Calculations with SevenNet-0 in SevenNet 0.13.0 were used to find at which biaxial strain in the (100) plane the density of Ge2Se3S (C2) came to 3.997 g/cm³, within 0.006 g/cm³. The calculations could be set up only at the following settings: -1, 0, +1 and +2 %.

The first run, at 0 %, gave 4.038 g/cm³. At this point the result was too high. It is known that stretching a crystal usually lowers its density, so the search moved to +2 %. This gave 3.965 g/cm³. From the last two runs, a linear estimate placed the target near +1.1 %. The closest setting that could be used was +1 %, where the value was 4.000 g/cm³. The result matched the target of 3.997 g/cm³ within the tolerance, and no further runs were made.